The task is to find the biaxial strain in the (100) plane at which Ga3As2P (Pmm2) has a band gap of 0.245 eV, within 0.030 eV. The runs use PBEsol in VASP 6.6.1. Results can be obtained for 0, +1, +2 and +3 %, and for no other settings.

The first run, at 0 %, gives 0.815 eV. At the outermost setting the value was already too high. The remaining settings therefore all lie on one side, and +2 % comes next, giving 0.437 eV. Drawing a straight line through the last two results puts the target at about +3.0 %, so +3 % is run next and gives 0.240 eV. Here the result meets the target of 0.245 eV within the tolerance, and the search is finished.